### Dependence of the mean nearest-neighbour distance of ThLaW2B8 (Amm2) on biaxial strain in the (001) plane

The aim is the biaxial strain in the (001) plane giving ThLaW2B8 (Amm2) a mean nearest-neighbour distance of 2.0648 Å, within 0.0010 Å, found by r2SCAN+D3(BJ)-ATM+SOC calculations in the unnamed code. The runs are restricted to -1.5, -0.75, 0, +0.75 and +1.5 %.

Initially, at -0.75 %, the value is 2.0510 Å. It is known that stretching a crystal usually moves its atoms apart. As the value obtained so far is too low, 0 % is chosen next and yields 2.0563 Å. A linear estimate places the target at about +1.20 %. The run at the nearest setting, +1.5 %, yields 2.0642 Å. This is within the tolerance of the target, and the search ends.